### Dependence of the mean nearest-neighbour distance of Pd2SiGe (P2_1) on biaxial strain in the (001) plane

Target: a mean nearest-neighbour distance of 2.521 Å ± 0.001 Å for Pd2SiGe (P2_1). Setting varied: biaxial strain in the (001) plane. Method: PET-OMat-S in UPET 0.3.1. Runs are available only at -2.4, -1.2, 0, +1.2 and +2.4 %.

We begin at 0 % and obtain 2.511 Å. The current value is too low, and stretching a crystal usually moves its atoms apart. This points to +2.4 % as the next setting. It gives 2.525 Å. The last two results, joined by a straight line, point to about +1.7 %. We run the nearest available setting, +1.2 %, and obtain 2.522 Å. The result matches the target of 2.521 Å within the tolerance, so the search stops after three runs.

The runs described above are summarized below in chronological order.

| strain (%) | mean nearest-neighbour distance (Å) |
|---|---|
| 0 | 2.511 |
| 2.4 | 2.525 |
| 1.2 | 2.522 |